## Dependence of the band gap of Ga4SeS3 (P3m1) on biaxial strain in the (0001) plane

The search described here concerns the biaxial strain in the (0001) plane at which the band gap of Ga4SeS3 (P3m1) attains 1.363 eV, allowing a deviation of 0.030 eV. It relies on calculations with LDA, run in SIESTA. The crystal structures used in these calculations had previously been relaxed with PBE+D3(BJ). Only the settings -0.75, 0, +0.75 and +1.5 % are accessible to calculation.

The search begins at 0 %, where the result is 1.172 eV. The value falls short of the target, but one run gives no indication of the direction to take. A second run at +0.75 % gives 0.996 eV.

A linear estimate based on the last two results places the target near -0.81 %. The run is therefore made at -0.75 %, the closest available setting, and yields 1.359 eV. The result is therefore close enough to the target of 1.363 eV, and the search ends after three runs.